## Search over biaxial strain in the (001) plane for a prescribed density of HgI (I4/mmm)

The aim is to find the biaxial strain in the (001) plane at which the density of HgI (I4/mmm) reaches 7.767 g/cm³, within 0.030 g/cm³. This is determined by calculations with r2SCAN+D3(BJ) in VASP. The set of admissible settings is restricted to -3, -2, -1 and 0 %.

The first run, at -2 %, gives 7.851 g/cm³.

With the value too high, the relation that stretching a crystal usually lowers its density determines the side on which to continue. The run at -1 % returns 7.713 g/cm³. The workflow reports no setting within the tolerance. The target of 7.767 g/cm³ falls between the results for the adjacent settings -2 % and -1 %. The smaller deviation occurs at -1 %, which gives 7.713 g/cm³, and a straight-line interpolation between the two results reaches the target at about -1.4 %.